**Screening films with (110) faces for a given electron affinity**

Question: which of 12 films with (110) faces reaches an electron affinity of 4.40 eV, within 0.09 eV? I compute candidates one by one using HSE06 in VASP 6.6.1. The crystal structures were relaxed beforehand with PBEsol.

I start from the band gaps of the candidates, which earlier calculations provide:

| candidate | crystal structure | film | band gap (eV) |
|---|---|---|---|
| AlSb(110) | zinc blende | 10.9 Å | 1.10 |
| Pb4Se3S(110) | P4/mmm | 6.0 Å | 1.89 |
| InN(110) | zinc blende | 14.1 Å | 0.95 |
| CsCl(110) | rock salt | 9.7 Å | 5.43 |
| ZnS(110) | zinc blende | 5.7 Å | 3.39 |
| LiTeH(110) | Pmc2_1 | 11.2 Å | 3.26 |
| CuInS2(110) | I-42d | 7.8 Å | 1.76 |
| In3SbAs2(110) | – | 13 Å, Sb at the surface | 0.97 |
| TlCuSe2(110) | I-42d | 8.3 Å | 0.76 |
| CdO(110) | zinc blende | 5.4 Å | 1.95 |
| ZnSe(110) | zinc blende | 10.0 Å | 2.94 |
| Mg3BrF5(110) | – | 10 Å, Br at the surface | 2.37 |

Within films with (110) faces, earlier results link a larger band gap to a smaller electron affinity in most cases. I let this steer the search.

I start with ZnS(110), which gives 3.28 eV.

Below the target, so the next candidate should have a smaller band gap. CdO(110), at 1.95 eV, gives 4.43 eV.

This crystal fits the requirement. Search complete.